Searching crystals that contain selenium for a target minimum direct gap

To find which of 11 crystals that contain selenium reaches a minimum direct gap of 1.34 eV within 0.06 eV, the candidates are calculated one after another with GPAW at the r2SCAN+D3(BJ) level.

The table below lists the mean nearest-neighbour distance of each candidate, taken from earlier calculations.

| candidate | mean nearest-neighbour distance (Å) |
|---|---|
| As4TeSeS4 (Imm2) | 2.333 |
| GeSnSe3S (Pm) | 2.539 |
| MgCd2Se3 (P3m1) | 2.599 |
| PtSnSe4 (P2/m) | 2.551 |
| GaTlTeSe (R3m) | 2.636 |
| Mo2SeS3 (Pm) | 2.420 |
| HgCdSe2 (P-4m2) | 2.648 |
| Al2TeSe (P6_3mc) | 2.546 |
| Zr2TiSe6 (C2/m) | 2.614 |
| NbAgSe2O7 (Cmcm) | 1.815 |
| W2Te2SeS (P3m1) | 2.558 |

For crystals that contain selenium, earlier results show that the mean nearest-neighbour distance and the minimum direct gap mostly move in opposite directions, with a larger mean nearest-neighbour distance usually coinciding with a smaller minimum direct gap, and the search made use of this. The search starts with GaTlTeSe, for which the calculation gives 0.34 eV. Since the target is undershot, the next candidate is As4TeSeS4, whose mean nearest-neighbour distance is smaller at 2.333 Å, and it returns 1.85 eV. On a linear estimate from the two latest results, the target corresponds to a mean nearest-neighbour distance of roughly 2.435 Å, so Mo2SeS3 (2.420 Å), the closest of those left, is calculated next and yields 1.61 eV. The linear estimate points to a mean nearest-neighbour distance of about 2.518 Å, and among the crystals still available GeSnSe3S, at 2.539 Å, lies closest. It gives 0.57 eV. After four runs, the search ends without a match. Both the accumulated results and the selection rule point to a mean nearest-neighbour distance between 2.420 Å and 2.539 Å for the sought crystal, but no remaining candidate lies in this range, and the nearest result, 1.61 eV, belongs to Mo2SeS3.